## Finding the share of As replaced by P that gives ZnInAsTe (R3m) the mean nearest-neighbour distance we want

Our goal here is a mean nearest-neighbour distance of 2.5054 Å for ZnInAsTe (R3m), within 0.0080 Å. We vary the share of As replaced by P and calculate each setting with PBEsol in the unnamed plane-wave code. We can only run calculations at 0, 33.3, 66.7 and 100 %, so those are the settings we have to work with.

At 66.7 %, our first calculation gives 2.4713 Å. That lands below the target. To see which way to go, we run a second time at 100 % and get 2.4563 Å. The last step takes us further off, so we switch sides and run 33.3 %. It gives 2.4895 Å. A straight line through the last two runs hits the target at about 1 %. The nearest setting we can use is 0 %, and it gives 2.5276 Å. We end up stuck between 0 % and 33.3 %. They are neighbours, and 2.5054 Å lies between their results, yet neither is within the tolerance. 33.3 % comes closest with 2.4895 Å. A straight line between the two puts the target at roughly 19 %.